Take 10 films that contain magnesium. We look for an ionisation energy of 6.932 eV, with a tolerance of 0.100 eV. We calculate one crystal after another with HSE06@PBE in GPAW. All structures had already been relaxed with PBEsol. The values here were calculated on those structures. Here is the band gap of each candidate. We know these from earlier calculations.

```
candidate         crystal structure                    film  band gap (eV)
MgSiP2(110)                   I-42d                   4.1 Å            2.0
Mg2SeS(11-20)                  R-3m                   7.5 Å            2.5
MgCd2S3(11-20)                 P3m1                   6.1 Å            3.1
Mg2CdO3(010)                   Immm                   8.9 Å            3.3
Na2MgCl4(100)                  Pbam                  13.7 Å            5.3
Mg3Se2S(010)                 Cmc2_1                   7.2 Å            3.8
Mg3P2(11-20)                  P-3m1                  12.4 Å            1.6
MgTa2O6(110)                 Pmn2_1                   8.9 Å            4.9
MgZnHgTe3(11-20)               P3m1                   6.7 Å            2.3
CaMg2Sb2(0001)                    –  8 Å, Mg at the surface            2.3
```

Earlier results for films that contain magnesium show a trend. Those with a larger band gap mostly have a higher ionisation energy. We use this to guide the choice.

Take Na2MgCl4(100) first. It gives 7.786 eV.

Above target. We go to MgTa2O6(110), with its smaller band gap of 4.9 eV, and get 9.514 eV.

That is a step back. MgTa2O6(110) moved away from the target, against the trend. So the band gap alone does not decide it. Because the result lies above the target, the choice falls on a crystal with a smaller band gap, namely Mg2SeS(11-20) (2.5 eV). The calculated value is 5.764 eV.

Use the last two results for a linear estimate. It gives a band gap near 3.2 eV. The best match left is Mg2CdO3(010), at 3.3 eV, which gives 6.155 eV.

We fell short. So we pick Mg3Se2S(010), which has a larger band gap of 3.8 eV. The result is 6.980 eV.

This is close enough. Mg3Se2S(010) comes out at 6.980 eV. In total we needed five runs.